Which of 11 crystals of space group P4/mmm has a Fermi velocity of 2.40 ×10⁵ m/s, within 0.30 ×10⁵ m/s? We calculate the Fermi velocity one candidate at a time with PBEsol in VASP. The table below lists the mean nearest-neighbour distance for every candidate, taken from earlier calculations.

```
candidate  mean nearest-neighbour distance (Å)
NbZnNi2                                  2.528
NbCoSi2                                  2.596
ZrZn2Al                                  2.831
InCu2Sn                                  2.841
WMoN2                                    2.146
Nb2PtRu                                  2.751
SrCrO2                                   2.106
MnZn2                                    2.509
Co2NiSn                                  2.589
PtGeTeSe                                 2.740
Ti2InW                                   2.758
```

Since earlier results for crystals of space group P4/mmm mostly pair a larger mean nearest-neighbour distance with a higher Fermi velocity, we choose candidates accordingly. The first result, for ZrZn2Al, is 6.08 ×10⁵ m/s. To bring the value down, the search moves to a smaller mean nearest-neighbour distance and takes MnZn2 (2.509 Å), which gives 3.75 ×10⁵ m/s. The value is above the target. The next candidate should have a smaller mean nearest-neighbour distance. WMoN2 has 2.146 Å, and it gives 5.79 ×10⁵ m/s. The result for WMoN2 moved away from the target, against the rule of thumb, so the mean nearest-neighbour distance is not all that counts. We continue the search. To bring the value down, the search moves to a smaller mean nearest-neighbour distance and takes SrCrO2 (2.106 Å), which gives 2.23 ×10⁵ m/s. This crystal is the one we were looking for, and the search ends here after four runs.